Here the task was to find, among 9 point defects in crystals that contain selenium, a crystal with a maximum gap near the Fermi level of 1.28 eV (tolerance 0.07 eV). We worked through them one by one with r2SCAN calculations in the unnamed code. From earlier calculations we already had the distance to the site's neighbours of each candidate, listed below.

| candidate | crystal structure | defect | mean distance to neighbours (Å) |
|---|---|---|---|
| Sb4Te4SeS | P1 | Bi-doped, cell of 30 atoms | 3.034 |
| Zn5Se2S3 | I-4m2 | Al-doped, cell of 50 atoms | 2.292 |
| InSe | – | Ga-doped, sheet, cell of 32 atoms | 2.525 |
| Bi2SeO2 | I4/mmm | 10% Ru | 2.607 |
| Ba4Se3S5 | P1 | As-doped, cell of 36 atoms | 2.368 |
| GeSn4Te4Se | Cm | 8.33% Li | 3.156 |
| BaAl2Se2S2 | Cccm | P-doped, cell of 28 atoms | 2.354 |
| Pb5Te3Se2 | R-3m | Li-doped, cell of 30 atoms | 3.035 |
| Cd5Te2SeS2 | R3m | P-doped, cell of 30 atoms | 2.505 |

The choice was guided by earlier results for point defects in crystals that contain selenium, where those with a larger distance to the site's neighbours mostly had a smaller maximum gap near the Fermi level.

The search began with P-doped BaAl2Se2S2, at 2.28 eV.

It was too high, so we went for a crystal with a larger distance to the site's neighbours. That was Bi2SeO2 with 10% Ru, at 2.607 Å, and it came out at 0.53 eV.

From the last two results, a straight line gave about 2.499 Å as the distance to the site's neighbours to aim for. Among the remaining crystals P-doped Cd5Te2SeS2 was closest, at 2.505 Å, and it gave 0.58 eV.

The value was too low. Next came As-doped Ba4Se3S5, a crystal with a smaller distance to the site's neighbours (2.368 Å), and it gave 0.78 eV.

So this is where the search ended. From the results so far and the rule we followed, the crystal we wanted should have had a distance to the site's neighbours between 2.354 Å and 2.368 Å, but none of the untried candidates fell in that range. The closest we got was As-doped Ba4Se3S5, at 0.78 eV, and that was after four runs.